This section searches for the biaxial strain in the (001) plane that brings the effective hole mass of Li3Ag2F5 (Immm) to 2.278 mₑ, within 0.020 mₑ. All runs use PBEsol in VASP 6.6.1. The calculations are possible at -1.6, -0.8, 0, +0.8 and +1.6 % and at no other setting.

We start at 0 % and obtain 2.181 mₑ. This is too low, and one run does not show which way to move, so we make a second run at +0.8 %. It gives 2.268 mₑ. This meets the target of 2.278 mₑ within the tolerance, and the search finishes after two runs.